**On the pressure required for a prescribed density of PtSi (Pnma)**

We determine the pressure at which the density of PtSi (Pnma) reaches 12.786 g/cm³ to within 0.030 g/cm³, using PBEsol calculations performed with the unnamed plane-wave code. The available runs are restricted to settings of 0, 3, 6 and 12 GPa.

At 0 GPa, the first result is 12.444 g/cm³.

The current value is too low. As pressure raises the density, the appropriate next setting is 3 GPa, for which the calculation returned 12.627 g/cm³.

The straight line through the preceding two runs meets the target at roughly 5.6 GPa. At the nearest available setting, 6 GPa, the result is 12.802 g/cm³.

This falls within the tolerance, and the search is accordingly concluded.